Target ionisation energy search in sheets that contain lead

Among 8 sheets that contain lead, we look for an ionisation energy of 7.7 eV, to within 0.1 eV, running r2SCAN in VASP 6.6.1 for one candidate after another. Relaxation of the structures had been done with rev-vdW-DF2 ahead of these runs. Each candidate's band gap, known from earlier calculations, is shown in the table.

```
candidate                           form  band gap (eV)
PbCl2            turned 180°, Cl over Cl           3.48
PbBr2      parallel, Br over a deeper Br           3.06
PbSe                            3 layers           1.33
SnPbO2                      single layer           2.97
PbSb2Te4                    single layer           1.03
Pb3SO6                          2 layers           3.22
PbO                             3 layers           2.04
PbSeO3                          2 layers           3.67
```

Earlier results for sheets that contain lead show that those with a larger band gap mostly have a higher ionisation energy. This guides the choice.

1. For PbBr2, the first candidate, the ionisation energy is 7.2 eV.
2. Too low. Turning to a larger band gap, the next candidate is PbCl2 (3.48 eV), which gives 7.7 eV.

This crystal is the one sought, matching 7.7 eV. The search ends after two runs.